### WMoSe2S2 (P-6m2): choice of biaxial strain in the (0001) plane for a target maximum zone-centre phonon frequency without LO shift

Question: which biaxial strain in the (0001) plane brings the maximum zone-centre phonon frequency without LO shift of WMoSe2S2 (P-6m2) to 469.58 cm⁻¹, within 2.00 cm⁻¹? Method: PBE+D3(BJ) in VASP 6.6.1. The choice of setting is limited to -3, -1.5, 0, +1.5 and +3 %.

At 0 %, the first result is 455.38 cm⁻¹. This is too low. One run does not show which way to go, so a second run is made at +3 %. It gives 438.65 cm⁻¹. A straight line through the last two runs reaches the target at about -2.5 %. The nearest available setting is -3 %. It gives 469.02 cm⁻¹. That is within the allowed distance from 469.58 cm⁻¹. The search is complete.